Calculations with PBE in CP2K were used to find the biaxial strain in the (001) plane at which the maximum atomic spin moment of CrPdO2 (C2/m) came to 2.96 μB, to within 0.01 μB. Runs were available for -1.5, 0, +1.5 and +3 %, and only for these.

A first run was made at 0 %. It gave 2.93 μB. The first value fell short of the target, and a second run at +1.5 % was needed to find the direction. It gave 2.96 μB. With this the target of 2.96 μB was met within the tolerance, and the search stopped.